The question is at which pressure the density of GeO2 (Pa-3) reaches 6.80 g/cm³, within 0.01 g/cm³. Calculations with PBEsol in the unnamed plane-wave code answer it. Each run must use one of the settings 0, 3, 6 and 12 GPa.

The search starts at 0 GPa. The value there is 6.65 g/cm³.

The value so far is too low. It is known that pressure raises the density. The next setting is chosen on the side this points to. That setting is 3 GPa. It gives 6.72 g/cm³.

A straight line through the last two runs reaches the target at about 6.4 GPa. The nearest available setting is 6 GPa. It gives 6.80 g/cm³.

This value counts as a match for the target of 6.80 g/cm³. The search ends here.